This page records a search among 9 crystals of the CsCl type for a volume per atom of 13.303 Å³, with a tolerance of 0.200 Å³. Each candidate is calculated in turn with PBE+SOC in VASP.

The table below gives the mean atomic mass of each candidate, which is already known.

```json
[
  {"candidate": "AlCu", "mean atomic mass (u)": 45},
  {"candidate": "GaRu", "mean atomic mass (u)": 85},
  {"candidate": "AlNi", "mean atomic mass (u)": 43},
  {"candidate": "ZrRu", "mean atomic mass (u)": 96},
  {"candidate": "ScRu", "mean atomic mass (u)": 73},
  {"candidate": "HfRu", "mean atomic mass (u)": 140},
  {"candidate": "TiRu", "mean atomic mass (u)": 74},
  {"candidate": "NbRu", "mean atomic mass (u)": 97},
  {"candidate": "AlCo", "mean atomic mass (u)": 43}
]
```

For crystals of the CsCl type, previous results suggest that the volume per atom is usually larger when the mean atomic mass is higher. This steers the search.

1. The search begins with ZrRu, giving 17.488 Å³.
2. Too high, then, so we look for a lower mean atomic mass and pick AlNi (43 u). The result is 12.113 Å³.
3. The last two results, taken on a straight line, reach the target at a mean atomic mass of approximately 55 u. The candidate closest to this value is AlCu (45 u), for which the result is 13.430 Å³.

This is the crystal we were looking for, so the search ends here.